## InP (wurtzite): lattice parameter a as controlled by pressure

Target: a lattice parameter a of 4.1961 Å ± 0.0020 Å for InP (wurtzite). The setting varied is pressure, and each run is a GFN1-xTB calculation in tblite. The available settings are limited to 0, 0.5, 1 and 1.5 GPa.

Run 1 is at 1.5 GPa and gives 4.1748 Å.

It is known that pressure usually shortens the lattice parameters. As the value at this point was too low, 0.5 GPa was chosen next and returned 4.1953 Å.

This meets the target within the tolerance, and the search finished after two runs.